## Search among elemental crystals for a target longitudinal speed of sound

Starting from 13 elemental crystals, candidates were calculated one by one with SevenNet-0 in SevenNet 0.13.0 to find one with a longitudinal speed of sound of 3.88 km/s, within 0.09 km/s.

The table below lists the volume per atom of the candidates, taken from earlier calculations.

```
candidate,volume per atom (Å³)
Co (fcc),10.93
Co (hcp),10.78
Cu (fcc),11.79
Pt (hcp),15.74
Ti (hcp),17.41
Ag (fcc),18.09
Sn (diamond),36.64
Au (fcc),18.14
Te (Pm-3m),32.74
Al (hcp),16.46
Mo (bcc),15.89
Ta (bcc),18.30
W (bcc),16.23
```

The choice of the next candidate was guided by earlier results for elemental crystals: in these, a larger volume per atom was mostly found together with a lower longitudinal speed of sound.

The first calculation, for Co (fcc), gave a longitudinal speed of sound of 4.70 km/s. Being too high, this pointed to a crystal with a larger volume per atom. The choice was Ag, with 18.09 Å³, and it gave 3.36 km/s. The straight line through the two latest results met the target at a volume per atom of about 15.31 Å³, and Pt, at 15.74 Å³, was the nearest candidate left. It gave 3.89 km/s. The search ended here, since this crystal was the one being looked for.